Matching a required maximum zone-centre phonon frequency without LO shift among crystals that contain arsenic

Task: find which of 15 crystals that contain arsenic has a maximum zone-centre phonon frequency without LO shift of 423 cm⁻¹, within 10 cm⁻¹. Maximum zone-centre phonon frequency without LO shift is calculated one candidate at a time with PBE in VASP.

The candidates and their bulk moduli, from earlier calculations:

| candidate | bulk modulus (GPa) |
|---|---|
| TaAs2 (I4/mmm) | 143 |
| Ru2AsP (Pmc2_1) | 166 |
| Li2NbAsO6 (R-3) | 157 |
| Al2In3Sb3As2 (Imm2) | 46 |
| Ga2In3Sb4As (R3m) | 41 |
| Ga5Sb4As (I-4m2) | 48 |
| Cs2AgAsCl6 (Fm-3m) | 25 |
| CaCdAsI (Pmm2) | 19 |
| Na4VSbAs4 (I222) | 26 |
| GaIn2As2N (I-4m2) | 69 |
| Al3AsP2 (Imm2) | 77 |
| Ga2SbAs (P-4m2) | 51 |
| AlGa3Sb2As2 (Cm) | 51 |
| GaInAsN (I2_12_12_1) | 82 |
| Al3Ga2Sb3As2 (Cm) | 53 |

Earlier results for crystals that contain arsenic mostly pair a higher bulk modulus with a higher maximum zone-centre phonon frequency without LO shift. The next candidate is chosen on that basis.

1. Ga5Sb4As is calculated first and gives 231 cm⁻¹.
2. The result is below target. Next is GaInAsN, with a higher bulk modulus of 82 GPa, giving 478 cm⁻¹.
3. The last two results, joined by a straight line, point to a bulk modulus of about 74 GPa. Next is Al3AsP2 (77 GPa): 422 cm⁻¹.

This is close enough to 423 cm⁻¹. The crystal sought has been found after three runs.